We sought the biaxial strain in the (001) plane at which the minimum direct gap of SiSn3C4 (P-43m) reaches 2.25 eV, within 0.03 eV, using GLLB-SC calculations in GPAW. Prior to these calculations, all structures were relaxed with PBE. Runs can be carried out only at -2.4, -1.2, 0, +1.2 and +2.4 %, with no intermediate settings.

We began at 0 %, which yields 2.42 eV. This exceeds the target, so a second run at +2.4 % was needed to see which way to proceed, and it gives 2.07 eV.

According to a linear estimate from the last two runs, the target is reached at about +1.2 %. At +1.2 %, the closest available setting, we find 2.24 eV. Since this is within the tolerance, the search is complete after three runs.